Task: find the biaxial strain in the (100) plane at which SiGeO4 (P-42_1m) has a strain normal to the plane of -0.6 % (tolerance 0.2 %). Method: MACE-MPA-0, in MACE 0.3.16. Restriction: the setting is limited to -1.6, -0.8, +0.8 and +1.6 %.

First result, at -1.6 %, is 1.5 %. It is known that a crystal that is stretched in a plane usually gets thinner across it. With the value too high, the search moves to +0.8 %, which gives -0.7 %. This is close enough to the target, and the search ends here after two runs. Exact value -0.6 %: at about +0.691 %, by interpolation between runs.